Screening crystals of space group C2/m for a given minimum direct gap

Which of 11 crystals of space group C2/m has a minimum direct gap of 0.5 eV, within 0.1 eV? To answer this, candidates are calculated one after another using PBE in GPAW 26.7.0. Structural relaxation was carried out separately, with PBEsol, before the present calculations were run. The table below lists the known mean atomic mass of each candidate.

| candidate | mean atomic mass (u) |
|---|---|
| YSc2In3N6 | 50.61 |
| ScAl6GaN8 | 24.29 |
| K3GaO3 | 33.57 |
| Pb6Te3Se2S | 151.33 |
| In4GeO8 | 50.76 |
| Sb4N3F3 | 58.61 |
| YAl3N4 | 28.23 |
| Al4GeO8 | 23.73 |
| YTaO4 | 55.64 |
| TiO2 | 26.62 |
| Ba2TaBiO6 | 76.06 |

Earlier results for crystals of space group C2/m show that those with a higher mean atomic mass mostly have a smaller minimum direct gap, and this guides the choice of candidates.

First to be calculated is ScAl6GaN8, with a minimum direct gap of 2.9 eV.

The result lies above the target. The next choice, Ba2TaBiO6, has a higher mean atomic mass of 76.06 u and gives 2.5 eV.

With the value above the target, a candidate with a higher mean atomic mass is needed, and Pb6Te3Se2S (151.33 u) gives 0.5 eV.

This meets the target of 0.5 eV to within tolerance, and the search among the crystals ends.